Finding the biaxial strain in the (001) plane that gives MgZr2O5 (Cmcm) a chosen mean nearest-neighbour distance

We want the mean nearest-neighbour distance of MgZr2O5 (Cmcm) to come to 2.0073 Å, give or take 0.0020 Å, by changing the biaxial strain in the (001) plane. Each run is a calculation with PBEsol in VASP 6.6.1. Only the following settings are available for runs: -1.5, -0.75, 0, +0.75 and +1.5 %.

We begin at 0 % and obtain 2.0240 Å. Our current result is too high. We know that stretching a crystal usually moves its atoms apart, and this tells us to move to -1.5 %. There the value is 2.0074 Å. We have reached the target of 2.0073 Å within the tolerance, which ends the search.